I searched 12 crystals that contain gold for a Young's modulus of 17 GPa, allowing 2 GPa either way, calculating one candidate at a time with PET-OMat-S in UPET.

Earlier calculations give the volume per atom for all candidates. I list them below.

```
candidate   structure  volume per atom (Å³)
Cu5AuSn6        P-3m1                20.108
LuInCuAu        F-43m                19.119
Cu2AuPdSn2       I4mm                17.957
RbTl6Au4        P-6m2                27.943
Sc2Au2GeSn      P-4m2                21.900
CuAuSn2          P3m1                21.600
CuAuSnBi         P3m1                22.926
CuAuSn2         P-31m                21.754
FeNiAu2        P4/mmm                14.785
Al5Cu4Au         C2/m                14.735
AgAuSn2         P-6m2                23.995
La2AuPt          Amm2                26.765
```

In my earlier results for crystals that contain gold, those with a larger volume per atom mostly have a lower Young's modulus. I used this to guide the choice, but only within crystals that contain gold.

1. The search began with CuAuSnBi, which gave a Young's modulus of 43 GPa.
2. Since the result was too high, the next candidate needed a larger volume per atom. I chose La2AuPt, with 26.765 Å³, and got 51 GPa.
3. With La2AuPt the value moved away from the target, which the rule of thumb did not predict. The volume per atom is not the whole story, and I continued. Since the result was too high, the next candidate needed a larger volume per atom. I chose RbTl6Au4, with 27.943 Å³, and got 18 GPa.

Since this result is within the tolerance, I stopped here. This is the crystal the search was for.